### Adjusting the share of Sb replaced by P until AlSb (zinc blende) has the required transverse speed of sound

The question is which share of Sb replaced by P gives AlSb (zinc blende) a transverse speed of sound of 2.692 km/s, to within 0.090 km/s. I answered it with PBE calculations in VASP 6.6.1. Runs are only available at 0, 25, 50, 75 and 100 %.

First run at 50 %, result 3.260 km/s. That is too high, and one run doesn't tell which way to go, so I tried 100 %: 4.525 km/s. A straight line through the last two runs reaches the target at about 28 %. The nearest available setting is 25 %, which gives 2.917 km/s. That moved the right way but too little. At 0 % I get 2.658 km/s. That meets the target of 2.692 km/s within the tolerance, so no further runs are needed. Interpolated, the exact value 2.692 km/s falls at about 3.3 %.